## Matching a wanted band gap within crystals that contain silicon

Among 8 crystals that contain silicon, we seek one whose band gap equals 1.285 eV within 0.090 eV, evaluating the candidates one after another with revPBE+D3(BJ) in CP2K 2026.2. The crystal structures used here had been relaxed beforehand with a different method, r2SCAN.

Each candidate's mean atomic mass, already known, appears in the table below.

```
candidate    structure  mean atomic mass (u)
Si2GeC5             Cm                  23.6
SiGe2Sn3N8          Pm                  45.8
Si2GePb5            Cm                 145.6
BaAlSi           P-6m2                  64.1
Si5GeN8             Cc                  23.2
Zn4SiGe3N8          P1                  38.7
Ba3Al3Si2Ge        R32                  69.1
Si2GeSn5            Cm                  90.3
```

The choice of candidates was guided by earlier results for crystals that contain silicon, in which a higher mean atomic mass mostly came with a smaller band gap.

The first calculation, for BaAlSi, yields 0.000 eV. Since the result lies below the target, we turn to a crystal with a lower mean atomic mass, namely Si2GeC5 (23.6 u), which yields 1.301 eV. Its value matches the target of 1.285 eV within the tolerance, so this crystal is the one the search was looking for.